Question: at which thickness of a film with (100) faces does the density of states near the Fermi level of TaMoSi2Ge2 (C2/m) reach 0.596 states/eV per atom, within 0.004 states/eV per atom? Calculations with PBEsol in VASP are used to find out. We can set up runs at 4.1, 8.1, 12.2 and 16.3 Å and at no other setting.

Beginning with 12.2 Å, the value comes out at 0.585 states/eV per atom.

With the value below target, the next run goes to 8.1 Å to see the trend. It gives 0.596 states/eV per atom. That is within the tolerance of the target, so the search stops here.